**Controlling the density of AgAuHg2 (Pmm2) with the biaxial strain in the (001) plane: a worked exercise**

Exercise: find the biaxial strain in the (001) plane for which the density of AgAuHg2 (Pmm2) equals 16.13 g/cm³ to within 0.01 g/cm³. We use PBEsol, as implemented in SIESTA. Only the settings -2.25, -1.5, -0.75 and 0 % are available for the calculations.

We begin at 0 %. The result is 15.84 g/cm³. Physics helps here: stretching a crystal usually lowers its density. The current value is too low. So we move to −0.75 %. Its result is 15.93 g/cm³. From the last two points, a straight line predicts the target at roughly −2.42 %. We choose −2.25 %, which is closest. The result is 16.13 g/cm³. The result agrees with the target 16.13 g/cm³ within the tolerance. We stop after three runs.

Here are all the runs in a single table. The rows follow the sequence of the work.

| strain (%) | density (g/cm³) |
|---|---|
| 0 | 15.84 |
| −0.75 | 15.93 |
| −2.25 | 16.13 |